This entry follows a search through 10 crystals that contain chromium for a net spin moment per atom of 0.837 μB, within 0.020 μB. Each candidate is calculated in turn with AM05, using SIESTA. For the structures, we relied on a prior relaxation with PBEsol.

From earlier calculations, the candidates have the following values of density of states near the Fermi level:

| candidate | structure | DOS within 0.2 eV of the Fermi level (states/eV per atom) |
|---|---|---|
| NbCrO4 | I-4m2 | 0.1 |
| CrAuTe2 | P-3m1 | 0.4 |
| ZrHfCrN3 | P3m1 | 0.3 |
| HfTaCrN3 | Imm2 | 0.4 |
| TiCr2S4 | C2/m | 0.5 |
| CrCo2Si | Heusler | 0.6 |
| CrAgTe2 | P-3m1 | 0.3 |
| HfCr2CN2 | I4/mmm | 0.7 |
| CrCuTe2 | P-3m1 | 0.3 |
| La2CrO4 | I4/mmm | 0.4 |

Earlier results for crystals that contain chromium show that those with a higher density of states near the Fermi level mostly have a larger net spin moment per atom. This helps decide which candidate to try next.

1. Starting with CrCo2Si, we get 1.000 μB.
2. Since that is too high, we pick TiCr2S4, whose density of states near the Fermi level is lower at 0.5 states/eV per atom. Its result is 0.845 μB.

This is the crystal the search was after, found after two runs.